Among 8 crystals that contain sulfur, one with a longitudinal speed of sound of 5.21 km/s, within 0.09 km/s, is sought. Candidates are calculated one at a time with MACE-MPA-0 in MACE 0.3.16. The following values of mean nearest-neighbour distance for the candidates come from earlier calculations.

```
candidate           mean nearest-neighbour distance (Å)
ScInCu2S4 (P222_1)                                2.377
ZnNiS4 (P2_1/c)                                   2.195
Cd4Te2SeS (Pmm2)                                  2.696
TiNbS4 (Cmmm)                                     2.404
Li5TaS5 (C2/m)                                    2.450
MgZn2TeS2 (Imm2)                                  2.454
CdSnTeS (R3m)                                     2.893
InAuS2 (R-3m)                                     2.390
```

Among crystals that contain sulfur, a larger mean nearest-neighbour distance mostly goes with a lower longitudinal speed of sound, according to earlier results. The choice of candidate follows this. Calculated first, CdSnTeS gives a longitudinal speed of sound of 2.66 km/s. Too low, so the search moves to a smaller mean nearest-neighbour distance. TiNbS4, at 2.404 Å, gives 5.90 km/s. Linear estimate from the last two results: a mean nearest-neighbour distance of about 2.508 Å. The closest remaining candidate is MgZn2TeS2, at 2.454 Å, giving 4.39 km/s. The last two results, joined by a straight line, suggest a mean nearest-neighbour distance of about 2.427 Å. Among the remaining crystals, Li5TaS5 at 2.450 Å is closest. It gives 5.01 km/s. The results and the rule behind the search point to a mean nearest-neighbour distance between 2.404 Å and 2.450 Å, and none of the untried candidates lies within that range. Of the crystals computed in four runs, Li5TaS5 came closest, at 5.01 km/s.